# The minimum optical phonon frequency of crystals of space group I-4m2 that contain germanium and the closest match to a target

Which of 12 crystals of space group I-4m2 that contain germanium has a minimum optical phonon frequency of 115 cm⁻¹, within 3 cm⁻¹? The minimum optical phonon frequency is calculated with PET-OMat-S in UPET, one candidate at a time.

Earlier calculations give the bulk modulus of each candidate:

| candidate | bulk modulus (GPa) |
|---|---|
| SrZnPdGe2 | 65.1 |
| Ge4C | 83.9 |
| PdPtGe | 155.0 |
| Si4GeC5 | 198.2 |
| LaCoAuGe2 | 97.8 |
| Si2Ge3Sn | 59.7 |
| Ge2Sn3C | 57.9 |
| Ge2SnPb2C | 49.4 |
| Si7Ge3 | 77.4 |
| CaCoNiGe2 | 86.3 |
| LaCoAgGe2 | 90.0 |
| LaCoCuGe2 | 97.6 |

For crystals of space group I-4m2 that contain germanium, earlier results link a higher bulk modulus to a higher minimum optical phonon frequency in most cases. The choice of the next candidate follows this trend.

The search starts with SrZnPdGe2, which gives 45 cm⁻¹. To raise the result, a crystal with a higher bulk modulus is taken: PdPtGe (155.0 GPa). Its result is 114 cm⁻¹. This is the crystal that was looked for, and the search stops here.